Which of 14 crystals of space group P3m1 has a mean nearest-neighbour distance of 2.0998 Å, within 0.0200 Å? We calculate the mean nearest-neighbour distance one candidate at a time with rev-vdW-DF2 in VASP. The table lists each candidate with its known mean atomic mass.

| candidate | mean atomic mass (u) |
|---|---|
| Si3GeSn2 | 66 |
| Ag2PbPI | 116 |
| PtWSnSe6 | 108 |
| Nb4Te5Se3 | 104 |
| Si3GeC2 | 30 |
| PtSn2Se4S2 | 90 |
| GaIn7GeSe7 | 94 |
| Hf3WTe6Se2 | 137 |
| Ga2In2SbP3 | 73 |
| TiSnSe2S2 | 65 |
| Si4Ge2PbC3 | 50 |
| TiW3SeS7 | 75 |
| Pt3ReSe7S | 113 |
| GePbSeC | 93 |

Prior data on crystals of space group P3m1 link a higher mean atomic mass with a larger mean nearest-neighbour distance in most cases. This relation directs the search.

First, Nb4Te5Se3 is calculated, yielding 2.7060 Å. This is too high, so a crystal with a lower mean atomic mass follows: Si3GeC2, with 30 u. It gives 1.9807 Å. Linear estimation gives a mean atomic mass of about 42 u for the target. Among the candidates left, Si4Ge2PbC3 lies nearest at 50 u, and its result is 2.1058 Å. This crystal meets the target of 2.0998 Å within the tolerance, so the search stops here.